Tuning the mean nearest-neighbour distance of SiGe4 (Imma) by biaxial strain in the (010) plane

Search for the biaxial strain in the (010) plane that brings the mean nearest-neighbour distance of SiGe4 (Imma) to 2.4502 Å, within 0.0020 Å. The values are calculated with PBE in CP2K. The calculations can be done at -2.25, -1.5, -0.75 and 0 % and at no other setting.

First run: -2.25 %, giving 2.4265 Å. Because stretching a crystal usually moves its atoms apart and the current value is too low, the next setting to try is -0.75 %. This yields 2.4500 Å. The target was 2.4502 Å. This result is within the tolerance, so the search ends.